An electron affinity of 4.32 eV, to within 0.03 eV, is sought among 10 films with (11-20) faces. Each candidate in turn is calculated with LDA in CP2K 2026.2. The structures used had previously been relaxed with HSE06. The table below gives the band gap of each candidate, taken from earlier calculations.

| candidate | crystal structure | film | band gap (eV) |
|---|---|---|---|
| Y2ZnNiO6(11-20) | R-3 | 8.1 Å | 0.338 |
| Zn2Cd3Te3S2(11-20) | R3m | 8.5 Å | 1.461 |
| MgTe(11-20) | NiAs type | 8.4 Å | 1.455 |
| SnPb3O6(11-20) | R-3 | 11.9 Å | 0.885 |
| Zn3HgS4(11-20) | P3m1 | 7.7 Å | 1.812 |
| ZrZnN2(11-20) | P3m1 | 6.5 Å | 2.140 |
| Mg2ZnCdO4(11-20) | P3m1 | 5.0 Å | 1.526 |
| Ga4InP5(11-20) | R3m | 3.9 Å | 1.821 |
| InBiO3(11-20) | R3c | 11.7 Å | 2.350 |
| Al2Ga3SbP4(11-20) | R3m | 7.9 Å | 0.950 |

In earlier results for films with (11-20) faces, a smaller electron affinity was mostly found where the band gap was larger. This relation, limited to films with (11-20) faces, is used to select candidates.

The search starts with InBiO3(11-20), which gives 4.11 eV. Since the result falls short of the target, ZrZnN2(11-20) is chosen next for its smaller band gap of 2.140 eV. Its value is 2.66 eV. The result for ZrZnN2(11-20) moved away from the target, against the rule of thumb, so band gap is not all that counts. The search continues. Since the result falls short of the target, Al2Ga3SbP4(11-20) is chosen next for its smaller band gap of 0.950 eV. Its value is 4.33 eV. Being within the tolerance, this crystal satisfies the search, and no further candidates are examined.